### Screening films that contain phosphorus for a target ionisation energy

The aim is to identify, among 11 films that contain phosphorus, a crystal whose ionisation energy is 5.685 eV within 0.030 eV. Candidates are calculated sequentially with HSEsol, using VASP. The crystal structures had been relaxed beforehand with r2SCAN.

Values of band gap for the candidates, as obtained in earlier calculations, are collected below.

```
candidate          crystal structure    film  band gap (eV)
Al3AsPN(11-20)                  P3m1   3.7 Å          2.422
Al4InSb4P(100)                   I-4  19.2 Å          1.068
Al3As2P(11-20)                  P3m1   9.9 Å          1.523
AlGa4P5(11-20)                   R3m   5.8 Å          1.064
Al3In2P5(11-20)                  R3m   6.0 Å          1.248
Ga2AsP(11-20)                    R3m   5.9 Å          0.906
Na3P(10-10)                 P6_3/mmc   4.3 Å          0.491
AlGeP(11-20)                    P3m1   9.8 Å          0.808
GaIn2AsP2(010)                    Cc   6.2 Å          1.087
In3SbAsP(010)                   Imm2   8.9 Å          1.222
AlGa2In2P5(11-20)                R3m   7.9 Å          1.965
```

The selection relies on a trend seen in earlier results for films that contain phosphorus: a larger band gap mostly accompanies a higher ionisation energy.

Starting with Al3As2P(11-20), the calculated ionisation energy is 5.957 eV. With the value too high, the next choice is Al3In2P5(11-20), whose band gap of 1.248 eV is smaller. The calculation gives 5.993 eV. The result for Al3In2P5(11-20) moved away from the target, contrary to the rule of thumb, so the band gap alone does not determine the outcome. The search continues. Since the value exceeds the target, the search moves to a smaller band gap and takes GaIn2AsP2(010) (1.087 eV). Its result is 5.700 eV. The result agrees with the target of 5.685 eV within the tolerance, and this crystal is therefore the one that was sought.